**The volume per atom of Li2ZrO3 (C2/c) as a function of biaxial strain in the (001) plane, with a search for a target value**

Here I determine, with PBE calculations in VASP 6.6.1, the biaxial strain in the (001) plane at which Li2ZrO3 (C2/c) has a volume per atom of 10.10 Å³ within 0.05 Å³. The available settings are -3, -1.5, 0, +1.5 and +3 %, and I have no runs between them.

The run at 0 % comes first and gives 10.36 Å³.

So far the result is too high, and stretching a crystal usually gives it more volume. I therefore tried -1.5 % next and got 10.12 Å³. That is close enough to the target of 10.10 Å³, and the search ends here.